Out of 15 crystals that contain tin, I looked for one with a minimum direct gap of 0.70 eV, within 0.10 eV. Each candidate was calculated in turn using r2SCAN in the unnamed code. Values of the mean nearest-neighbour distance from earlier calculations are available for all the candidates and are listed in the table.

```
candidate          structure  mean nearest-neighbour distance (Å)
GeSnSeS                  R3m                                 2.67
ZrSnS3                   R3m                                 2.51
SnPb2Se3                Immm                                 3.04
Sc2SiSnO7                 Cm                                 1.82
NaLaSn2O6              Fm-3m                                 2.18
BaCaSn2O6              I-42m                                 2.17
MoSnH2O6                 R-3                                 1.55
SnO2                P4_2/nmc                                 2.02
Si3SnO8                  R3m                                 1.63
TiSn3O8                 Immm                                 2.00
BaSrHfSnO6            P4/nmm                                 2.22
Si5GeSn2                Cmm2                                 2.45
SnSiO4               P-42_1m                                 1.83
CsSnF3      cubic perovskite                                 2.56
SrSnO3                P6_3mc                                 2.15
```

For crystals that contain tin, earlier results suggest that a larger mean nearest-neighbour distance usually goes with a smaller minimum direct gap. This trend helped to decide which candidate to try next. The calculation for SnSiO4, the first candidate, gives 2.91 eV. Since the result is too high, I moved to GeSnSeS, whose mean nearest-neighbour distance is larger at 2.67 Å, and this gives 0.45 eV. The last two results give a linear estimate of about 2.58 Å for the mean nearest-neighbour distance. Among those left, CsSnF3 comes nearest at 2.56 Å, and its result is 1.77 eV. The closest result obtained was 0.45 eV, for GeSnSeS. According to the trend in the results and the guiding rule, a mean nearest-neighbour distance between 2.56 Å and 2.67 Å would be needed, but no candidate left to try had a value in that range, and so the search was brought to an end at this point.